The aim is to find the pressure that brings the volume per atom of Tc (hcp) to 14.19 Å³ with a tolerance of 0.04 Å³. Calculations are carried out at the PBE level in Quantum ESPRESSO. The search is restricted to the discrete settings 0, 5, 10 and 20 GPa.

Starting at 0 GPa, we obtain 14.40 Å³. The present value is too high. Because pressure lowers the volume per atom, the appropriate next setting is 10 GPa, and this yields 13.96 Å³. From a linear estimate through the last two points, the target should lie at roughly 4.8 GPa. At 5 GPa, the closest available setting, we obtain 14.17 Å³. As this matches 14.19 Å³ within the tolerance, the procedure is complete after three runs.

For reference, the complete set of runs is given below in order of execution.

```
pressure (GPa)  volume per atom (Å³)
0                              14.40
10                             13.96
5                              14.17
```